We search 12 crystals of space group Imma that contain tungsten for a formation energy of -0.124 eV/atom within 0.009 eV/atom. The formation energy of each candidate is calculated separately with PBE in VASP 6.6.1. The mean nearest-neighbour distance of each candidate is known from earlier calculations. The values are listed below.

| candidate | mean nearest-neighbour distance (Å) |
|---|---|
| W2Si3Ge | 2.6164 |
| ZrVW | 2.8022 |
| HfTaW | 2.8637 |
| HfVW | 2.7837 |
| TaWC2 | 2.2085 |
| ScVW | 2.8045 |
| HfCrW | 2.7282 |
| HfWC2 | 2.2261 |
| TiVW | 2.7050 |
| TaW | 2.7728 |
| WMo | 2.7476 |
| HfMnW | 2.7034 |

The choice of candidates is guided by earlier results for crystals of space group Imma that contain tungsten. In these, the formation energy is mostly higher when the mean nearest-neighbour distance is larger. The first candidate is HfTaW, with a formation energy of -0.075 eV/atom. The result is above the target. A smaller mean nearest-neighbour distance is chosen next: HfVW, with 2.7837 Å, which gives -0.114 eV/atom. A straight line through the last two results puts the target at a mean nearest-neighbour distance of about 2.7632 Å. Of the remaining candidates, TaW comes nearest, with 2.7728 Å. It gives -0.097 eV/atom. The rule of thumb fails for TaW, whose result moved away from the target. The mean nearest-neighbour distance does not account for everything. Since the value is too high, HfCrW is taken next for its smaller mean nearest-neighbour distance of 2.7282 Å. The result is -0.119 eV/atom. This crystal meets the target within the tolerance. The search is complete.